Our aim was to tune the pressure until the volume per atom of NbWSi3Ge (Cm) came within 0.02 Å³ of 14.16 Å³. All runs were done in MACE with MACE-MPA-0. Our choice was restricted to the settings we could actually run, which were 0, 2, 4 and 8 GPa.

We started at 0 GPa and got 14.41 Å³.

Our current value is too high. From physics we expect that pressure lowers the volume per atom. Following that, we chose 2 GPa, and it gave 14.28 Å³.

Drawing a straight line through the last two results puts the target near 3.8 GPa, so we ran the closest available setting, 4 GPa, and got 14.15 Å³.

This is close enough to 14.16 Å³, and we are done after three runs.